The target was a minimum direct gap of 3.63 eV for GaAlN2 (P-4m2), with a tolerance of 0.03 eV, and the setting to find was the pressure. All runs used r2SCAN in VASP 6.6.1. Runs were possible at 0, 4, 8, 12 and 16 GPa and at no other settings.

Starting at 0 GPa, I got 3.36 eV. The result from the first run, made at an end setting, was too low. Because no setting existed past that end, the search could only continue in one direction, and 4 GPa gave 3.51 eV.

The last two runs, joined by a straight line, pointed to about 7.2 GPa. The closest setting I could use was 8 GPa, and it gave 3.64 eV. Since that was close enough to 3.63 eV, no further runs were needed.